### Step by step: reaching a chosen mean nearest-neighbour distance in Si2Ge3Sn5 (Cm) by changing the biaxial strain in the (001) plane

We want to find the biaxial strain in the (001) plane at which Si2Ge3Sn5 (Cm) has a mean nearest-neighbour distance of 2.589 Å, allowing 0.001 Å either way. Each run is a calculation with PBE in VASP. Runs are available at -0.5, 0, +0.5 and +1 % and at no other settings.

We start at 0 % and get 2.595 Å.

Our current value is too high. Because stretching a crystal usually moves its atoms apart, the next run uses −0.5 %, and the result is 2.589 Å.

We are now close enough to the target of 2.589 Å, and the search is complete after two runs.